Strain along [100] under uniaxial stress as a control on the band gap of MgSiO3 (Pnma)

Calculations with PBEsol in GPAW serve to locate the strain along [100] under uniaxial stress at which MgSiO3 (Pnma) reaches a band gap of 5.603 eV, within 0.010 eV. The available settings were limited to -0.75, 0, +0.75 and +1.5 %.

A first run is made at 0 % and gives 5.806 eV. A second run at -0.75 % is needed, because the value is too high and one point alone does not show the direction. It gives 5.901 eV. From a linear estimate through the last two runs, the target lies near +1.60 %, so the next run is at +1.5 %, the closest setting available. It gives 5.601 eV. That result lies close enough to 5.603 eV, so no further run is needed.